Which biaxial strain in its plane gives Ge2TeSe (single layer) an electron affinity of 3.860 eV, to within 0.007 eV? Calculations with LDA in CP2K 2026.2 are used to find out. Consider only 0, +0.5, +1 and +2 %, since runs at any other setting are not possible here.

The first run, at 0 %, gives 3.808 eV.
At the outermost setting the value is too low. The remaining candidates all lie on one side, and the next is +0.5 %. This run gives 3.839 eV.
From the last two runs, a linear estimate gives +0.84 %. The run at the nearest setting, +1 %, yields 3.872 eV.
The target 3.860 eV is bracketed by the adjacent settings +0.5 % and +1 %, but no setting gives a result within the tolerance. Of the two, +1 % is closer, at 3.872 eV. A linear estimate places the target at about +0.82 %.

The runs described above are listed below in the order in which they were made.

```
strain (%)  electron affinity (eV)
0                            3.808
0.5                          3.839
1                            3.872
```